This part looks for a crystal among 9 films that contain arsenic whose ionisation energy is 5.21 eV, with a tolerance of 0.02 eV. Candidates are calculated one after the other with PBE, using Quantum ESPRESSO. The band gap of each candidate is already known from earlier calculations and is listed in the table below.

| candidate | crystal structure | film | band gap (eV) |
|---|---|---|---|
| AlIn4As5(11-20) | R3m | 4.3 Å | 1.60 |
| Al5Ga5In5Sb6As9(010) | – | 10 Å, Sb at the surface | 0.28 |
| Al3Sb2As(11-20) | P3m1 | 4.3 Å | 1.60 |
| Al2Ga2SbAs3(11-20) | R3m | 6.2 Å | 0.28 |
| B2AsN(010) | Cm | 8.4 Å | 0.85 |
| In5AsP4(100) | I-4m2 | 8.5 Å | 1.07 |
| Ga2AsN(11-20) | P3m1 | 7.3 Å | 0.56 |
| Ga2In3Sb4As(11-20) | R3m | 9.0 Å | 0.75 |
| Al5SbAs3P(11-20) | R3m | 8.2 Å | 0.96 |

Earlier results for films that contain arsenic show that those with a larger band gap mostly also have a higher ionisation energy. This was used to guide the choice of candidates.

1. Starting with Ga2In3Sb4As(11-20), the ionisation energy comes out as 4.64 eV.
2. The value is too low. The next choice is therefore AlIn4As5(11-20), which has a larger band gap of 1.60 eV, and its result is 5.20 eV.

With this value inside the tolerance, this crystal is the one that was looked for.